Task: among 12 crystals that contain cobalt, find one with a density of 14.536 g/cm³ ± 0.200 g/cm³. Candidates are calculated one by one with WC in SIESTA.

Known mean atomic masses of the candidates:

| candidate | structure | mean atomic mass (u) |
|---|---|---|
| CoNi3B4 | Pm | 34.8 |
| Al2CoNi | P2_1 | 42.9 |
| Sr2MnCoO5 | P4/mmm | 41.0 |
| CoPd | P4/mmm | 82.7 |
| FeCoNiPd | Pmmm | 70.0 |
| TiCo | CsCl type | 53.4 |
| TaMnAlCo | F-43m | 80.5 |
| Mn2Co2Ni3Pd | Pmm2 | 63.8 |
| TiCoSb | half-Heusler | 76.2 |
| FeCo3 | Cu3Au type | 58.2 |
| CoAg3 | Imm2 | 95.6 |
| HfCo2W | P4/mmm | 120.0 |

For crystals that contain cobalt, a higher mean atomic mass has mostly been found together with a higher density in earlier results. The next candidate was selected on this basis. For TiCo, taken first, the density is found to be 6.976 g/cm³. The value falls short of the target. A higher mean atomic mass is chosen, that of CoAg3 (95.6 u), giving 10.250 g/cm³. To raise the value, HfCo2W is calculated (mean atomic mass 120.0 u, higher): 14.404 g/cm³. This result meets the target of 14.536 g/cm³, so the crystal sought has been found, after three runs.